The aim of this series of runs is to find the share of B replaced by Al at which the bulk modulus of BP (zinc blende) reaches 88 GPa, within 4 GPa. Each run is a PBEsol calculation in Quantum ESPRESSO 7.5. Because runs are possible only at 0, 25, 50, 75 and 100 %, any setting outside this list lies beyond what the data set can address.

The first run, at 50 %, gives 116 GPa. The result is too high, but one run cannot show which way the setting should change, so the next calculation is done at 0 %. It gives 169 GPa.

A straight line through the last two runs reaches the target at about 76 %. The nearest available setting is 75 %, and the run there gives 100 GPa. Moving in the same direction as before, since the previous step fell short, the next run at 100 % yields 87 GPa. The result falls within the tolerance around the target 88 GPa, which ended the search after four runs.